This section seeks, among 11 crystals of space group Immm, one whose longitudinal speed of sound is 5.8 km/s within 0.2 km/s. Each candidate is calculated in turn with PBEsol in the unnamed plane-wave code.

Values of the volume per atom, known from earlier calculations, are collected below for all candidates.

```
candidate    volume per atom (Å³)
Nb2CoSi2                    13.87
Sr2MnO3                     14.23
Sc4AlN5                     10.63
Sc4GaN5                     10.84
Mn2ZnS3                     15.49
Mn3Fe6SiGe2                 10.88
InAs                        22.58
Al2Se3                      21.04
La2TaN3O                    14.58
TaNbSi2                     15.40
Sc4InN5                     11.43
```

Within crystals of space group Immm, earlier results show that the longitudinal speed of sound is mostly lower where the volume per atom is larger. This tendency guides the selection. First, Mn3Fe6SiGe2 is calculated, giving a longitudinal speed of sound of 6.4 km/s. The result is too high, so the next candidate should have a larger volume per atom: Sc4InN5, at 11.43 Å³, which gives 8.6 km/s. Moving away from the target, the result for Sc4InN5 runs against the rule of thumb, and volume per atom evidently is not all that counts. The search goes on. Next comes Mn2ZnS3, chosen for its larger volume per atom of 15.49 Å³ because the last result was too high, and it yields 5.1 km/s. The last two results, joined by a straight line, point to a volume per atom of about 14.68 Å³. With 14.58 Å³, La2TaN3O comes closest of the remaining candidates. Its result is 6.2 km/s. Linear estimation from the last two results gives a volume per atom of about 14.91 Å³. Of the remaining crystals, TaNbSi2, at 15.40 Å³, lies nearest, and it yields 5.8 km/s. This crystal is therefore the one that was sought.